**The shear strain between [001] and [110] at which Ca3SnO (Pm-3m) reaches the wanted mean nearest-neighbour distance**

The mean nearest-neighbour distance of Ca3SnO (Pm-3m) should come to 2.6203 Å, within 0.0004 Å. I searched for the shear strain between [001] and [110] that does this, using SevenNet-l3i5 in SevenNet 0.13.0. The calculations can only be done at 0, +1.2, +2.4 and +3.6 %, so those are the values to pick from.

At 0 %, the result was 2.6259 Å. The first run used a setting at one end of the range, and its value was too high. So only settings on one side are left. Next I tried +2.4 %. It gives 2.6202 Å. This lies within the tolerance of the target. The search took two runs.